The task here is to find, among 17 crystals that contain indium, a crystal whose effective electron mass is 0.435 mₑ within 0.020 mₑ. Each candidate is calculated in turn with PBEsol in SIESTA.

The following table gives the band gap for each candidate. All values come from earlier calculations.

| candidate | structure | band gap (eV) |
|---|---|---|
| YScInN3 | Imm2 | 1.1 |
| Zn2Ga3InTe8 | C2 | 1.0 |
| CsRbInAgCl6 | F-43m | 0.8 |
| Al2InBN4 | P-42m | 2.1 |
| GaIn4As2P3 | I-4m2 | 0.3 |
| Nb2GaInO8 | P2 | 3.0 |
| YInO3 | R3c | 2.6 |
| Al2GaIn3N6 | Cm | 0.8 |
| Al5InSb4As2 | P3m1 | 0.3 |
| Sc2AlInO6 | Cm | 3.5 |
| Ga2In2SiO8 | C2/m | 1.5 |
| Sc2AlInN4 | I-4m2 | 1.4 |
| AlIn2AsP2 | Cm | 0.9 |
| Ca3In2P4 | Pnnm | 0.7 |
| Mg2GaIn3O8 | R-3m | 1.8 |
| LaSc4InN6 | C2/m | 0.8 |
| In2BN3 | Cmc2_1 | 1.1 |

The search is guided by a trend seen in earlier results for crystals that contain indium, namely that those with a larger band gap mostly also have a larger effective electron mass.

The search opens with YScInN3, which gives 0.368 mₑ. This is too low, so the next candidate should have a larger band gap. We take Sc2AlInN4, with a band gap of 1.4 eV, and obtain 0.441 mₑ. This crystal therefore meets the target of 0.435 mₑ within the tolerance, and the search ends after two runs.